AlCo (CsCl type): the pressure required for a given longitudinal speed of sound

It was to be found at which pressure the longitudinal speed of sound of AlCo (CsCl type) comes to 7.2 km/s, within 0.1 km/s. For this, calculations were run with PET-OMAD-S in UPET 0.3.1. The settings at which runs are possible are limited to 0, 3, 6, 9 and 12 GPa.

The first run, at 9 GPa, gave 7.7 km/s. Too high a value was obtained, and one run does not show which way to go. A second run at 12 GPa gave 7.9 km/s.

Since the value moved away from the target, a run on the other side at 6 GPa followed and gave 7.6 km/s. By a linear estimate through the last two runs, about -2.0 GPa would be needed. At 0 GPa, the nearest setting available, 7.2 km/s was obtained. With this result the target of 7.2 km/s is reached within the tolerance, and the search was ended after four runs.